**Selecting a crystal from crystals of three elements by its band gap**

The band gap of 16 crystals of three elements is to be calculated with HSE06@PBE in GPAW 26.7.0, one candidate at a time, until one meets 3.639 eV within 0.300 eV. All structures had previously been relaxed with LDA, a different method from the one used for the properties.

The mean atomic mass is already known for every candidate and is listed in the table below.

```
candidate     structure  mean atomic mass (u)
Cd6SeS5            P3m1                 76.14
AlInO3              R32                 37.96
LiTaO3             R-3c                 47.18
KGe3P3           Pmc2_1                 49.99
Zn8SeS7            P3m1                 51.65
Ag2ICl             R-3m                 94.52
CsGaF4            I-4m2                 46.44
Ge2SeS              R3m                 64.07
Al2CdS4          spinel                 42.09
K4CdP2             R-3m                 47.25
Li2Si2O5           Ccc2                 16.67
Li2SeO3              Cc                 23.47
LiAsSe2              Cm                 59.95
CaMoO4           I4_1/a                 33.34
CsLaO2             P4mm                 75.95
CsKO       half-Heusler                 62.67
```

For crystals of three elements, earlier results indicate that the band gap is mostly smaller where the mean atomic mass is higher, and the search made use of this. For the first candidate, LiAsSe2, the calculation gives 0.789 eV. To raise the result, we choose a crystal with a lower mean atomic mass, CaMoO4 at 33.34 u, which gives 5.245 eV. A linear estimate from the last two results places the target near a mean atomic mass of 42.93 u, so we take Al2CdS4, the closest remaining candidate at 42.09 u, which yields 3.517 eV. Its value matches the target of 3.639 eV within the tolerance, so this crystal is the one the search was looking for.